The question is at which pressure the lattice parameter a of ZnO (rock salt) reaches 4.19 Å, within 0.01 Å. Calculations with PET-OMAD-S in UPET provide the answer. Only the settings 0, 3, 6 and 12 GPa can be examined, as the runs are restricted to these values.

The value obtained at 3 GPa, the starting point, is 4.24 Å. It is known that pressure usually shortens the lattice parameters. As the result so far was too high, the search continued with 6 GPa, yielding 4.22 Å.

From the last two runs, a linear estimate puts the target at roughly 10.5 GPa. The closest setting that can be used is 12 GPa, where the value is 4.19 Å. This lies within the tolerance, and the search ended there.